How the strain along [100] under uniaxial stress sets the transverse strain of AlAgSe2 (I-42d)

We want to find the strain along [100] under uniaxial stress at which the transverse strain of AlAgSe2 (I-42d) reaches 0.59 %, within 0.08 %. To answer this, we run r2SCAN calculations in the unnamed plane-wave code. For this question, results are available only for -2, -1, +1 and +2 %.

Our starting point is +2 %. There the result is −0.82 %. The result is too low. Physics helps with the next choice here: a crystal that is stretched in one direction usually shrinks across it. Following this, we move to −1 %, which gives 0.41 %. The last step went the right way but not far enough, so we go further, to −2 %. This gives 0.83 %. At this point the search stops. The results for −2 % and −1 %, two adjacent settings, enclose the target of 0.59 %, but neither is within the tolerance, and no setting lies between them. Of the two, −1 % comes closest with 0.41 %. Interpolating linearly, one would expect the target near −1.4 %.